The target is a pressure of −3.3 GPa for Sc (fcc), with a tolerance of 0.5 GPa. The setting varied is volume per atom. Each run is a BLYP calculation in VASP 6.6.1. Only 22.063, 23.066, 23.086, 24.068, 25.072, 26.075, 27.078 and 28.081 Å³ can be used as settings.

Starting at 28.081 Å³ gives a value of −4.6 GPa.
The last result was too low. The choice of the next setting follows from the fact that a smaller volume means a higher pressure. That setting is 25.072 Å³. It yields 0.0 GPa.
A straight line through the last two runs reaches the target at about 27.231 Å³. The nearest available setting is 27.078 Å³. It gives −3.3 GPa.
This is within the tolerance of the target. The search ends.